For InN (wurtzite), the pressure is varied until the Poisson's ratio is within 0.0020 of 0.3587. The runs use PBEsol in Quantum ESPRESSO. No runs can be made at settings other than 0, 1.5, 3 and 6 GPa.

The first run, at 0 GPa, gives 0.3244. Starting from an extreme setting gave a value that is too low. That leaves settings on one side only, and the next run, with 1.5 GPa, gives 0.3337.

A straight line through the last two runs reaches the target at about 5.5 GPa. The nearest available setting is 6 GPa, which gives 0.3576. This meets the target: at 6 GPa, the result is 0.3576, after three runs in total.

For reference, all runs are tabulated below in the order of execution.

| pressure (GPa) | Poisson's ratio |
|---|---|
| 0 | 0.3244 |
| 1.5 | 0.3337 |
| 6 | 0.3576 |